# Searching crystals of space group R3m for a target minimum direct gap

Can one of 12 crystals of space group R3m reach a minimum direct gap of 0.44 eV? A match within 0.03 eV counts. We test candidates one after another with PBE, run in VASP 6.6.1.

Earlier calculations supply one number per candidate: its formation energy. The table gives these numbers.

```
candidate    formation energy (eV/atom)
MgPbTeSe                         −0.718
Si2Ge3                            0.022
LiGaAsI                          −0.678
Al5Sb4P                          −0.205
CuAgBr2                          −0.358
NaBS2                            −0.303
Be3Cd4Te6Se                      −0.353
ZnCd3HgTe5                       −0.387
Y2Ni2BiSb                        −0.802
Cd2Pb3Se2S3                      −0.511
CuAsSe2                          −0.034
Zn3CdTe4                         −0.448
```

The choice follows a trend seen in earlier results for crystals of space group R3m. In these crystals, the minimum direct gap mostly falls as the formation energy rises. A higher formation energy usually means a smaller minimum direct gap.

1. First up is Y2Ni2BiSb, with a minimum direct gap of 0.96 eV.
2. That is too high. So the next crystal should have a higher formation energy. We pick NaBS2, with −0.303 eV/atom. It gives 0.58 eV.
3. A straight line through the last two results puts the target at a formation energy of about −0.119 eV/atom. Of the crystals left, CuAsSe2 comes closest, at −0.034 eV/atom. It gives 0.73 eV.
4. This goes the wrong way. CuAsSe2 did not follow the trend, which shows that the formation energy alone does not decide. We continue. To bring the value down, we need a higher formation energy. Si2Ge3 has 0.022 eV/atom and gives 0.44 eV.

This is the crystal the search was looking for.